This search seeks the share of Cd replaced by Hg for which the Young's modulus of Cd5Te4Se (I-4) equals 45.03 GPa within 0.60 GPa. All runs are Stillinger-Weber calculations in LAMMPS. Only the settings 20, 60, 80 and 100 % are available for calculation.

The search starts at 20 %, which gives 52.58 GPa. A value that is too high at the end of the range leaves only one direction open. This was the case for the first run. The next run used 80 %. The calculation gave 43.61 GPa. Between 20 % and 80 % the value crosses the target. At 60 %, within that range, the result is 46.65 GPa. The search ends without a setting that meets the tolerance. The two neighbouring settings 60 % and 80 % bracket the target of 45.03 GPa. Their results both lie outside the tolerance. The closest result is 43.61 GPa, obtained with 80 %. Interpolating linearly between them gives about 71 %.